We look for the biaxial strain in the (100) plane at which AuPdSn6Bi2 (P2) has a density of 9.023 g/cm³, within 0.020 g/cm³. The runs use PET-MAD-S 1.6 in UPET. The search is limited to -2.4, -1.2, 0, +1.2 and +2.4 %. Runs at other settings are not possible.

The first run, at 0 %, gives 9.123 g/cm³.

The current value is too high, and stretching a crystal usually lowers its density. We therefore try +1.2 % and get 9.029 g/cm³.

That matches 9.023 g/cm³ within the tolerance, and the search is done.